Calculations with PBE, performed in VASP, are used to locate the biaxial strain in the (110) plane at which BaZrO3 (cubic perovskite) has an in-plane stress of 4.6 GPa, within 0.5 GPa. Within this study, a crystal can be computed at -1.6, -0.8, +0.8 and +1.6 % only.

At +0.8 %, the starting point, the calculation returns 2.3 GPa. It is well established that more stretching needs more tensile stress. As the current result was too low, the setting +1.6 % was the sensible next choice, and it returned 4.5 GPa. This satisfies the requirement. The setting +1.6 % gives 4.5 GPa, close enough to 4.6 GPa, after two runs.